# Finding the strain along [010] under uniaxial stress that gives SiC (Imm2) the wanted minimum direct gap

Using GLLB-SC in GPAW 26.7.0, we look for the strain along [010] under uniaxial stress at which the minimum direct gap of SiC (Imm2) equals 1.963 eV to within 0.010 eV. The structures used here were not relaxed with the same method: they had been relaxed with PBEsol beforehand. Keep in mind that calculations are available only at -1.5, -0.75, 0, +0.75 and +1.5 %, so the answer has to be one of these settings.

At −0.75 %, the first calculation yields 1.937 eV. Since the result lies below the target and a single run shows no trend, we add a run at 0 %. It gives 1.882 eV. The last step went the wrong way, so we try −1.5 %, on the other side. This gives 1.986 eV. No setting meets the tolerance. The target of 1.963 eV lies between the results for −1.5 % and −0.75 %, which are neighbouring settings, but neither result is close enough. The closer of the two is −1.5 %, with 1.986 eV. A straight line between the two results reaches 1.963 eV at about −1.15 %.

For reference, here are all the runs in the order they were carried out.

```
strain (%)  minimum direct gap (eV)
−0.75                         1.937
0                             1.882
−1.5                          1.986
```